### Finding a given density among crystals of space group P4/mmm that contain selenium

The question is which of 10 crystals of space group P4/mmm that contain selenium has a density of 5.08 g/cm³, within 0.20 g/cm³. The density is calculated with PET-MAD-S 1.6 in UPET, one candidate at a time. What is known beforehand is the mean atomic mass of each candidate, as given below.

```
candidate	mean atomic mass (u)
TeSe	103
Ge2TeSe	88
LiAsSe2	60
TiPbSeO2	73
PtGe3TeSe3	97
SrLi4Se2Br2	48
Al2TeSe	65
CdSnSeS	86
SrLi4Se2I2	59
Li3TlTe2Se	80
```

Earlier results for crystals of space group P4/mmm that contain selenium point to a tendency for the density to be higher when the mean atomic mass is higher, and the search makes use of this.

First to be calculated is SrLi4Se2Br2, which comes out at 3.11 g/cm³. The value is too low, which points to a higher mean atomic mass. The next choice, TiPbSeO2 at 73 u, yields 7.43 g/cm³. A linear estimate through the previous two points places the target at a mean atomic mass near 59 u. Of the untried candidates, SrLi4Se2I2 with 59 u lies closest and comes out at 3.44 g/cm³. The last two results, taken on a straight line, point to a mean atomic mass of about 65 u, so Al2TeSe is chosen, whose mean atomic mass of 65 u is closest among those left. It gives 5.16 g/cm³. The search ends with Al2TeSe, whose result of 5.16 g/cm³ is within the tolerance. It took four runs.